Using UPET with PET-OMAD-S, we search for the share of Te replaced by S that brings the formation energy of Cd4Te3Se (Amm2) to -0.5291 eV/atom within 0.0100 eV/atom. Calculations are available only at 0, 33.3, 66.7 and 100 %.

The first run, at 0 %, gives -0.4140 eV/atom. The opening run at an extreme setting came out too high, which leaves settings on one side only. At 33.3 %, the value is -0.4556 eV/atom.

The linear estimate is about 92 %. Its nearest available setting, 100 %, returns -0.6112 eV/atom. From a straight line through the last two points, the target lies near 65 %. The run at 66.7 %, closest to it, yields -0.5259 eV/atom. This satisfies the tolerance, and the search is complete after four runs.